**Adjusting share of Te replaced by S to set the lattice parameter a of Bi2Te2Se (single layer)**

Target: lattice parameter a of Bi2Te2Se (single layer) equal to 4.23 Å, tolerance 0.01 Å. Variable: share of Te replaced by S. Method: PBEsol. Program: VASP. Runs are available only at the following settings: 0, 16.7, 50, 83.3 and 100 %.

Starting at 83.3 %, the result is 4.06 Å.
This is below the target. One run does not show in which direction to move, so a second run is made at 16.7 %. It gives 4.23 Å.
The search is terminated: the tolerance is satisfied after two runs.